LiZnPS4 (I-4): finding the pressure that gives the wanted maximum zone-centre phonon frequency without LO shift

Here we look for a pressure that brings the maximum zone-centre phonon frequency without LO shift of LiZnPS4 (I-4) to 527.9 cm⁻¹. The tolerance is 0.7 cm⁻¹. The runs use PBE in CP2K. Only a fixed set of settings can be run: 0, 0.5, 1 and 2 GPa.

At 0 GPa, the first run gives 524.7 cm⁻¹.

Since the first setting was at the end of the list and gave a value that is too low, the remaining settings all lie on one side. We take 0.5 GPa. The result is 528.3 cm⁻¹.

Good, that is within the tolerance. No more runs are needed.